# Searching single layers for a given electron affinity

The question addressed here is which of 9 single layers reaches an electron affinity of 2.05 eV, allowing a deviation of 0.20 eV. Candidates were calculated singly with rSCAN in GPAW. Before these calculations, all structures were relaxed with LDA.

The band gap of each candidate is known from earlier calculations and is listed in the table below.

\begin{tabular}{lr}
\hline
candidate & band gap (eV) \\
\hline
Sc2TeSe2 & 1.3 \\
AlBN2 & 3.8 \\
PbO & 3.2 \\
ZrSe2 & 0.6 \\
Bi2TeSe2 & 1.5 \\
BN & 5.2 \\
FePTe3 & 0.4 \\
AlB3N4 & 4.6 \\
ZrS2 & 1.4 \\
\hline
\end{tabular}

Among single layers, a larger band gap has in earlier results mostly gone together with a smaller electron affinity, and the search makes use of this.

The value obtained for Sc2TeSe2, the starting candidate, is 4.67 eV. The value lies above the target. AlBN2, whose band gap is larger at 3.8 eV, is therefore calculated next and gives 1.73 eV. Linear estimate from the last two points: target at a band gap of about 3.5 eV. Closest remaining candidate: PbO, at 3.2 eV. Result: 1.84 eV. The next candidate is Bi2TeSe2, selected for its smaller band gap of 1.5 eV, since the previous value was too low. Its result is 4.64 eV. The search ends here without a match. Going by the results so far and the rule that guided the search, the wanted crystal should have a band gap between 1.5 eV and 3.2 eV, but none of the untried candidates falls in that range. The closest result was that of PbO, at 1.84 eV.